### Tuning the minimum optical phonon frequency of BaSnO3 (cubic perovskite) by pressure

The aim is to find the pressure at which the minimum optical phonon frequency of BaSnO3 (cubic perovskite) reaches 143.25 cm⁻¹, within 2.00 cm⁻¹. This is determined by a series of PBEsol calculations in VASP. Within this study, a crystal can be evaluated at 0, 5, 10 and 20 GPa only.

Starting at 0 GPa, one obtains 121.31 cm⁻¹. The initial calculation was made at an extreme setting and produced a value below the target. This leaves only settings on one side, and the search proceeds to 10 GPa, for which the result is 141.86 cm⁻¹. With this result inside the tolerance, the search is complete after two runs.